# Tuning the volume per atom of NaBiS2 (I4_1/amd) through the biaxial strain in the (001) plane

For NaBiS2 (I4_1/amd), where does the volume per atom hit 24.39 Å³, to within 0.05 Å³, as we vary the biaxial strain in the (001) plane? We find out with PET-OMat-S in UPET 0.3.1. We're limited here, because the only settings available for a run are 0, +1, +2 and +3 %.

First we try +2 %. That gives 24.74 Å³.

The value so far is too high, and since stretching a crystal usually gives it more volume, the next setting to try is +1 %, which gives 24.40 Å³.

That result is within the tolerance, and the search ends.